The aim is the biaxial strain in the (001) plane at which the in-plane stress of WAs2 (C2/m) comes to 1.7 GPa, within 0.3 GPa. The runs use HSE06 in the unnamed code. The accessible settings are limited to -1, -0.5, +0.5 and +1 %.

The first run, at -1 %, gives -3.5 GPa. The current value is too low, and more stretching needs more tensile stress. This points to +0.5 % as the next setting. It gives 1.6 GPa. The value falls within the tolerance, and no further runs are needed.